Films with (11-20) faces that contain germanium screened for surface energy

Which of 11 films with (11-20) faces that contain germanium has a surface energy of 1.079 J/m², within 0.030 J/m²? The surface energy is calculated with LDA in CP2K, one candidate at a time.

For each candidate, the mean nearest-neighbour distance is known from earlier calculations. The table shows these values.

```
candidate	crystal structure	film	mean nearest-neighbour distance (Å)
GeSnTeSe(11-20)	R3m	8.3 Å	2.661
CdGeO3(11-20)	R-3c	7.9 Å	1.911
NiGe(11-20)	R-3m	8.4 Å	2.355
SiGe2Pb(11-20)	P3m1	6.3 Å	2.456
SiGePbC(11-20)	P3m1	7.6 Å	2.038
HgGeSb2(11-20)	R3m	4.5 Å	2.589
SiGe2C(11-20)	P3m1	7.1 Å	2.019
Si3Ge2C(11-20)	P3m1	7.2 Å	2.112
LaAl2Ge2(11-20)	P-3m1	6.4 Å	2.608
GeSn2C(11-20)	R3m	7.8 Å	2.238
Ge2SnTe2Se(11-20)	P3m1	6.3 Å	2.630
```

Earlier work on films with (11-20) faces that contain germanium links mean nearest-neighbour distance to surface energy. A larger mean nearest-neighbour distance mostly comes with a lower surface energy. The choice of candidates follows this.

First comes SiGe2C(11-20). The calculated surface energy is 0.886 J/m².

Too low. Next comes CdGeO3(11-20), whose mean nearest-neighbour distance is smaller at 1.911 Å. Its result is 1.105 J/m².

Its result meets the target of 1.079 J/m². This crystal is the answer.